I tried to determine the biaxial strain in the (001) plane at which AlB3As4 (P-43m) reaches a minimum direct gap of 0.552 eV, allowing a deviation of 0.020 eV. All runs were done with PBEsol in GPAW. Runs were possible only at -4.5, -3, -1.5 and 0 %, so I had to choose from these values.

The first calculation was at 0 %, and the result was 0.777 eV. Since I had started at one end of the range and the result was too high, I could only move in one direction. I chose -1.5 % next, and it gave 0.684 eV. A linear estimate from the last two runs put the target at about -3.6 %. I could not use that value exactly, so I ran -3 % instead and obtained 0.538 eV. Since this lies within the tolerance, I took it as the final result and stopped.